## Locating a crystal of specified minimum optical phonon frequency among crystals of space group P3m1

Among 14 crystals of space group P3m1, one is sought whose minimum optical phonon frequency lies within 5 cm⁻¹ of 90 cm⁻¹. The minimum optical phonon frequency is obtained candidate by candidate from PET-OMat-S calculations in UPET 0.3.1. The following table gives, for each candidate, the bulk modulus as found in earlier calculations.

```
candidate   bulk modulus (GPa)
Ga3InSb4                 40.61
Pt2RhIr                 256.56
ZrTiVN3                 244.77
V8Al2C3N3               211.36
NbGe2B                   85.01
CoCuPt                  185.95
Al3NiPd                 127.30
Zn2Be2SeS3               73.47
Cu8Se3S5                 79.07
In4Au3Sn2                43.06
VCrMo4N6                314.76
VSi3C4                  199.94
CuAgRu                  162.17
MgZnHgTe3                36.42
```

In earlier results for crystals of space group P3m1, those with a higher bulk modulus have mostly shown a higher minimum optical phonon frequency. The search makes use of this.

In4Au3Sn2 is taken first. Its minimum optical phonon frequency is 27 cm⁻¹. The result falls short of the target. The next candidate is therefore CuAgRu, whose bulk modulus is higher at 162.17 GPa, and it yields 75 cm⁻¹. From the last two results, a linear estimate suggests a bulk modulus of about 199.39 GPa. The remaining candidate nearest to this is VSi3C4 (199.94 GPa), giving 120 cm⁻¹. A linear estimate from the last two results places the target near a bulk modulus of 174.76 GPa. The closest remaining candidate is CoCuPt, at 185.95 GPa, which yields 88 cm⁻¹. With the target of 90 cm⁻¹ met within the tolerance, the search ends here, after four runs, with this crystal.